This page records a search for the pressure at which the band gap of Sr2HfTiO6 (P4/mmm) comes to 2.465 eV, with a tolerance of 0.008 eV. All runs use PBE in SIESTA. Any answer must be taken from the settings that can actually be run, which are 0, 3, 6, 9 and 12 GPa.

We start at 0 GPa, which gives 2.381 eV. With the first run at the end of the available range and its result too low, the search can only move one way. Next is 3 GPa, which gives 2.425 eV.

A straight line through the last two runs reaches the target at about 5.7 GPa. The nearest available setting is 6 GPa, which gives 2.465 eV. This meets the target of 2.465 eV within the tolerance, so no further runs are needed.